At which pressure does the lattice parameter c of CdS (P6_3mc) come to 13.5781 Å, within 0.0060 Å? This is determined from PBE calculations carried out in Quantum ESPRESSO. Only the settings 0, 0.5, 1 and 1.5 GPa are accessible to the calculations.

The first run, at 0 GPa, gives 13.6966 Å. The current value is too high. It is known that pressure usually shortens the lattice parameters. The search therefore moves to 1 GPa, which yields 13.6146 Å.

A straight line through the last two runs reaches the target at about 1.45 GPa. The nearest available setting, 1.5 GPa, gives 13.5769 Å. The target, 13.5781 Å, is thus reached within the tolerance after three runs.